Target for Sc3Ga2InN6 (P3m1): minimum direct gap of 1.343 eV, tolerance 0.020 eV. The setting varied is biaxial strain in the (0001) plane. Calculations use PBEsol in VASP. Runs are possible only at -3.6, -2.4, -1.2 and 0 %.

Run 1: -1.2 %, result 1.461 eV. The value is above target. To find the direction, a second run at 0 % gives 1.575 eV. Straight-line estimate: -2.4 %. Next run at -2.4 %, the nearest available, returns 1.337 eV. Close enough to the target of 1.343 eV. Search finished.